In this example we want to find the pressure at which the lattice parameter a of BN (zinc blende) comes to 3.582 Å, within 0.002 Å. We answer this with calculations using WC in SIESTA. Only 0, 4, 8, 12 and 16 GPa are available as settings for the runs, and any answer must be chosen from among them.

To get started, we calculate at 0 GPa and obtain 3.617 Å. Because the current value is too high, we need to push it the other way. Here a basic physical fact helps: pressure usually shortens the lattice parameters. Following it, we choose 4 GPa and obtain 3.605 Å.

If we draw a straight line through the two most recent results, it meets the target near 11.7 GPa. We therefore run at 12 GPa, the closest available setting, and get 3.583 Å. That result is close enough to the target, 3.582 Å, and the search ends after three runs.

All the runs from this walk-through are gathered in the next table, listed from first to last.

```
pressure (GPa)  a (Å)
0               3.617
4               3.605
12              3.583
```